Selecting from crystals of space group Cc by Debye temperature

We have 9 crystals of space group Cc and want one with a Debye temperature of 171.8 K, allowing 10.0 K. Calculations with PBEsol in the unnamed code are made for one candidate at a time.

Below is the mean nearest-neighbour distance of each candidate, taken from earlier calculations.

| candidate | mean nearest-neighbour distance (Å) |
|---|---|
| TiSiN2O | 1.7095 |
| GaInTeS2 | 2.3933 |
| HfSiN2O | 1.7255 |
| In2TeS2 | 2.5112 |
| Ga2InAsP2 | 2.4062 |
| HfGe2N4 | 1.8576 |
| MgAg2SnTe3S | 2.5794 |
| Ge2SiN4 | 1.7821 |
| ZrSiN2O | 1.7299 |

A useful guide comes from earlier results for crystals of space group Cc. Those with a larger mean nearest-neighbour distance mostly have a lower Debye temperature, so we pick candidates with this in mind.

Our first candidate, GaInTeS2, has a Debye temperature of 191.9 K. This is too high, so we turn to a crystal with a larger mean nearest-neighbour distance: Ga2InAsP2, whose mean nearest-neighbour distance is 2.4062 Å. It gives 345.0 K. For Ga2InAsP2, the result went the wrong way despite the rule of thumb. Clearly the mean nearest-neighbour distance does not decide everything, and the search goes on. Since we are above the target, we choose a crystal with a larger mean nearest-neighbour distance. MgAg2SnTe3S, at 2.5794 Å, gives 167.3 K. That is close enough to the target of 171.8 K, so this crystal is our answer.